For Li2ZnSeO (P4/mmm), we searched for the strain along [100] under uniaxial stress that brings the mean nearest-neighbour distance to 2.174 Å, allowing a deviation of 0.001 Å, using MACE-MPA-0 as implemented in MACE 0.3.16. Runs are available at -1.2, 0, +1.2 and +2.4 % and at no other settings.

At 0 %, the starting point, the result is 2.184 Å. The value so far is too high. Since stretching a crystal usually moves its atoms apart, the next run moved to −1.2 %, which gave 2.174 Å. This meets the target of 2.174 Å within the tolerance, which concludes the search.